## Biaxial strain in the (001) plane and the mean nearest-neighbour distance of FeNiPdPt (Pmmm)

We search for the biaxial strain in the (001) plane that brings the mean nearest-neighbour distance of FeNiPdPt (Pmmm) to 2.63 Å within 0.01 Å, using MACE-MPA-0 in MACE 0.3.16. The available runs cover -3.6, -2.4, -1.2 and 0 % and no settings in between.

Starting at 0 %, the result is 2.66 Å. The current result is too high, and stretching a crystal usually moves its atoms apart. The search therefore tries -1.2 % next and obtains 2.63 Å. This lies within the tolerance around the target of 2.63 Å, so the search stops after two runs.